This section searches 13 crystals of four elements for one whose formation energy equals -2.824 eV/atom, allowing a deviation of 0.100 eV/atom. Each candidate is calculated separately in VASP 6.6.1 with PBEsol.

For each candidate, the volume per atom has been determined in previous calculations, as summarised in the table below.

```
candidate           volume per atom (Å³)
Ta2Nb3C2N3 (Amm2)                  10.88
Ba2TiSnO6 (Amm2)                   13.57
Mn3GaCo3Ge (P4mm)                  11.41
InSbOF5 (C2/m)                     15.75
ScTaGa2As2 (F222)                  16.59
ZrSi2GeO8 (P2/m)                    9.43
FeCuTeSe (R3m)                     17.53
Ba2CeTiO6 (P4/mmm)                 14.85
Ba2HfTiO6 (Fm-3m)                  13.35
Al2GaIn2As5 (Cm)                   24.82
ZrHf6SnO16 (Amm2)                  10.94
GaCoCuSb (Pmc2_1)                  15.14
BaMnSbP (I4/mmm)                   24.89
```

Earlier results for crystals of four elements show that those with a larger volume per atom mostly also have a higher formation energy. This tendency guides the choice of candidates here.

The first candidate is Ba2HfTiO6, with a formation energy of -3.352 eV/atom.

This value is too low, so a crystal with a larger volume per atom is considered next: GaCoCuSb, whose volume per atom is 15.14 Å³. It gives -0.074 eV/atom.

A linear estimate from the last two results puts the target near a volume per atom of 13.64 Å³. The closest remaining candidate is Ba2TiSnO6 (13.57 Å³), which yields -2.767 eV/atom.

This crystal is therefore the one that was sought, and the search ends after three runs.